# Finding the pressure that gives BaSi2 (P6/mmm) a set lattice parameter a

We want the pressure at which the lattice parameter a of BaSi2 (P6/mmm) reaches 4.168 Å, within 0.004 Å. PBE calculations in VASP 6.6.1 answer this. We can run the calculation only at 0, 0.5, 1, 1.5 and 2 GPa.

We start at 0 GPa. The result is 4.192 Å.

Physics points the way here: pressure usually shortens the lattice parameters. With the value too high, we pick 0.5 GPa. The result is 4.169 Å. We are within the tolerance now, and the search stops after two runs.